The search covers 11 crystals of space group Cmmm. Effective hole mass is calculated successively with PBEsol in VASP 6.6.1 until a value within 0.07 mₑ of 1.52 mₑ is found. The table lists the band gap of every candidate, taken from earlier calculations.

| candidate | band gap (eV) |
|---|---|
| RbKAl2Br8 | 2.2 |
| TiSiO4 | 1.0 |
| Ta2O5 | 2.1 |
| Cs2SnPbBr3Cl3 | 0.7 |
| ZrHf2GeO8 | 2.4 |
| Ba3Ti2SnO9 | 2.3 |
| HfSiGeSnO8 | 1.9 |
| CaMgC4 | 1.7 |
| SnBrCl | 1.4 |
| Ca3Ti2SnO9 | 2.5 |
| TlBiI4 | 0.8 |

The choice of the next candidate follows a trend seen in earlier results for crystals of space group Cmmm: a larger band gap mostly comes with a larger effective hole mass. Cs2SnPbBr3Cl3 is calculated first. Result: 0.09 mₑ. The value is too low. HfSiGeSnO8, whose band gap is larger at 1.9 eV, is calculated next and gives 1.52 mₑ. The crystal sought has been found, after two runs.